AlGa3S6 (R3): finding the share of Ga replaced by In that gives the wanted volume per atom

At which share of Ga replaced by In does the volume per atom of AlGa3S6 (R3) come to 20.83 Å³, within 0.20 Å³? We run r2SCAN calculations in VASP to find out. At present the workflow accepts just the settings 0, 33.3, 66.7 and 100 %.

The first run, at 33.3 %, gives 18.89 Å³. This is too low, and one run does not show which way to go, so we make a second run at 100 %. It gives 20.92 Å³. This is within the tolerance, so the search ends. We interpolate between the runs and find that 20.83 Å³ exactly corresponds to about 97.0 %.